Among 9 films that contain indium, which reaches an ionisation energy of 4.997 eV to within 0.040 eV? Calculations with Quantum ESPRESSO at the PBEsol level, one crystal at a time, decide it. All crystal structures had been relaxed with PBE before these calculations.

Below are the band gaps of the candidates, as found in earlier calculations.

```
candidate         crystal structure                     film  band gap (eV)
GaInAsP(11-20)                 P3m1                    8.3 Å          1.336
In3SbP2(110)                      –  13 Å, Sb at the surface          0.338
La2YSc2InN6(010)                  –   7 Å, La at the surface          0.424
In2TeC(11-20)                   R3m                    8.0 Å          0.623
AlGaInP3(010)                  Imm2                    8.0 Å          1.202
GaInN2(010)                  Pmc2_1                    5.9 Å          0.872
In2CS(11-20)                    R3m                    7.7 Å          0.536
InP(10-10)                 wurtzite                   14.5 Å          0.784
AlIn2As3(100)                 I-4m2                    8.5 Å          0.944
```

For films that contain indium, earlier results mostly pair a larger band gap with a higher ionisation energy, and this guides the search.

For GaInAsP(11-20), the first candidate, the result is 5.290 eV. Since the value is too high, we pick AlGaInP3(010) with its smaller band gap (1.202 eV) and obtain 5.385 eV. With AlGaInP3(010), the value went the wrong way, which shows that the band gap is not the only factor. We go on. Since the value is too high, we pick AlIn2As3(100) with its smaller band gap (0.944 eV) and obtain 5.017 eV. The result is within tolerance, so this is the crystal sought, and the search ends after three runs.